Which share of F replaced by H brings the density of KF (rock salt) to 2.03 g/cm³, within 0.05 g/cm³? Calculations with PET-OMAD-S, carried out in UPET, settle this. Calculations can be run only at the settings 0, 25, 50, 75 and 100 %.

Starting at 0 %, we obtain 2.58 g/cm³. The opening run sat at one end of the range of settings. Its value is too high. This leaves only the settings on one side. The search continues with 25 %, which yields 2.32 g/cm³. A straight line through the last two runs reaches the target at about 53 %. The nearest available setting is 50 %, and it gives 2.05 g/cm³. The tolerance is satisfied. The search therefore ends.